The target is a density of states near the Fermi level of 1.198 states/eV per atom for Sc6In2O (Fm-3m), with a tolerance of 0.010 states/eV per atom. We vary the thickness of a film with (111) faces and calculate each setting with LDA in CP2K 2026.2. Structural relaxation was done beforehand with r2SCAN. For this question the available settings are 5.1, 10.3, 15.4 and 20.5 Å. Intermediate values cannot be run.

A first run at 10.3 Å yields 1.333 states/eV per atom. Since the result is too high and the direction is not yet known, a second run follows at 20.5 Å, giving 1.196 states/eV per atom. With this result inside the tolerance, the search is complete. It took two runs in total.